Finding a crystal with a given mean nearest-neighbour distance among crystals of space group R-3

Aim: among 10 crystals of space group R-3, find one with a mean nearest-neighbour distance of 2.111 Å, within 0.030 Å. Candidates are calculated one by one with r2SCAN in the unnamed plane-wave code. The table gives the known mean atomic mass of each candidate.

| candidate | mean atomic mass (u) |
|---|---|
| CuAg3Au2Sn6 | 124.45 |
| CuAg4AuSn6 | 117.02 |
| Hf3Au4 | 189.05 |
| CdSnO3 | 55.82 |
| CdPbO3 | 73.52 |
| RbAsF6 | 34.30 |
| CdGeO3 | 46.61 |
| CdSiO3 | 37.70 |
| KSbO3 | 41.77 |
| MgSnSe3 | 75.99 |

For crystals of space group R-3, mean atomic mass and mean nearest-neighbour distance have mostly risen together in earlier results: a higher mean atomic mass, a larger mean nearest-neighbour distance. Candidates are picked accordingly.

First run on MgSnSe3: 2.669 Å. A lower mean atomic mass should lower the result. Candidate CdSiO3 (37.70 u) gives 1.864 Å. From a linear estimate the target lies at a mean atomic mass of about 49.45 u. CdGeO3, with 46.61 u, comes nearest of those left and gives 1.948 Å. Being below the target, this result points to a crystal with a higher mean atomic mass. CdPbO3, whose mean atomic mass is 73.52 u, gives 2.167 Å. Straight-line estimate: mean atomic mass 66.64 u. Next: CdSnO3, at 55.82 u. Result 2.087 Å. The target was 2.111 Å, and this crystal meets it. Search stopped after five runs.